# Screening crystals of space group Immm that contain germanium by formation energy

Which of 14 crystals of space group Immm that contain germanium has a formation energy of −0.391 eV/atom, within 0.080 eV/atom? The formation energy is calculated with PBEsol in GPAW 26.7.0, one candidate at a time.

Here is the mean nearest-neighbour distance for each candidate, taken from earlier calculations.

| candidate | mean nearest-neighbour distance (Å) |
|---|---|
| TiGe2 | 2.729 |
| Ge2SnTeSe2 | 2.825 |
| HfGeSn2O8 | 1.977 |
| SiGeSn2O8 | 1.869 |
| Ge2SnTe3 | 2.960 |
| Ge3Se2S | 2.715 |
| SiGeO4 | 1.802 |
| Ge5Se3S2 | 2.711 |
| PtGe2Se3 | 2.646 |
| Ge2SnSe3 | 2.790 |
| Ge2PbSe3 | 2.791 |
| Ge3SnO8 | 1.909 |
| Hf2GeSnO8 | 1.976 |
| TiTaGe2 | 2.598 |

In earlier results for crystals of space group Immm that contain germanium, a higher formation energy mostly came with a larger mean nearest-neighbour distance, so the mean nearest-neighbour distance serves as a guide. For the first candidate, Ge2SnTeSe2, the calculated formation energy is −0.217 eV/atom. The result is above the target. Moving to a smaller mean nearest-neighbour distance, we try TiGe2 (2.729 Å), which gives −0.375 eV/atom. This crystal fits the target, and the search ends here.